Runs with PBE in GPAW determine at which biaxial strain in the (010) plane the minimum direct gap of Mg3ZnO4 (Pmm2) comes to 2.906 eV, within 0.006 eV. The calculations use structures relaxed with PBEsol. Runs can be made at -1.5, -0.75, 0, +0.75 and +1.5 % and at no other settings.

Starting at 0 %, the result is 2.932 eV. Since the value is too high and one point gives no direction, −0.75 % is tried next, giving 2.962 eV. A linear estimate from the last two runs gives about +0.65 %. The closest setting available is +0.75 %, which yields 2.903 eV. The result meets the target of 2.906 eV within tolerance, so the search stops here, after three runs.